The band gap of SrZrO3 (cubic perovskite) should come to 5.015 eV, within 0.007 eV. The pressure that achieves this is sought with G0W0@PBE in VASP 6.6.1. Structures come from an earlier relaxation with PBE. The available settings are 0, 2.5, 5 and 7.5 GPa, and nothing in between can be run.

Run one: 0 GPa, giving 4.880 eV. Already at an end of the range, the first run gave a value that is too low. That leaves settings on one side only. Next is 2.5 GPa, which gives 4.928 eV.

From the last two runs, a linear estimate gives roughly 7.0 GPa. 7.5 GPa is the nearest setting on offer, and it yields 5.012 eV. With 5.012 eV, the run at 7.5 GPa meets the target. This took three runs in all.

All runs described above are listed below in the order they were made.

| pressure (GPa) | band gap (eV) |
|---|---|
| 0 | 4.880 |
| 2.5 | 4.928 |
| 7.5 | 5.012 |